Finding the pressure that gives Al2AsP (R3m) the wanted maximum zone-centre phonon frequency without LO shift

So, for Al2AsP (R3m), we're looking for the pressure where the maximum zone-centre phonon frequency without LO shift comes out at 454 cm⁻¹, within 2 cm⁻¹. Each run is a PBEsol calculation in VASP. Before guessing, remember that the setting can only be 0, 1.5, 3 and 6 GPa, because those are the runs we are able to do.

At 0 GPa, the first calculation comes out at 416 cm⁻¹. Look at where we started: an end of the range, and the value was already too low. Only one direction is left, so we go to 1.5 GPa, which gives 426 cm⁻¹. A straight line through the last two runs hits the target at about 5.7 GPa. The nearest available setting is 6 GPa, and there we get 453 cm⁻¹. And that does it. At 6 GPa the value is 453 cm⁻¹, close enough to 454 cm⁻¹, and it took three runs.

Now lining up the runs in the order they were made gives the following table.

```json
[
  {"pressure (GPa)": 0, "max. phonon at Γ, no LO shift (cm⁻¹)": 416},
  {"pressure (GPa)": 1.5, "max. phonon at Γ, no LO shift (cm⁻¹)": 426},
  {"pressure (GPa)": 6, "max. phonon at Γ, no LO shift (cm⁻¹)": 453}
]
```